## Screening crystals of space group P3m1 that contain nitrogen by their lattice parameter a

We wish to identify which of 10 crystals of space group P3m1 that contain nitrogen comes within 0.03 Å of a lattice parameter a of 3.21 Å. Each candidate is calculated separately in CP2K 2026.2 with PBE+D3(BJ). We already know the mean atomic mass of all candidates. It is listed below.

```
candidate	mean atomic mass (u)
ZnPbNCl	81
GaInSbN	80
ZnGeN2	42
AlGa2P2N	40
ZnCdNCl	57
Al6PN5	22
In4Sb3N	105
AlIn2SbN2	68
ZnHgNCl	79
AlInSbN	69
```

For crystals of space group P3m1 that contain nitrogen, earlier results suggest a simple rule: where the mean atomic mass is higher, the lattice parameter a is mostly larger as well. We let this rule guide the search.

To begin with, we calculate AlGa2P2N and find a lattice parameter a of 3.66 Å. We are above the target, so we look for a lower mean atomic mass. The choice falls on Al6PN5, with 22 u, which gives 3.20 Å. Since the value lies within the tolerance, this is the crystal we set out to find. In total the search required two runs.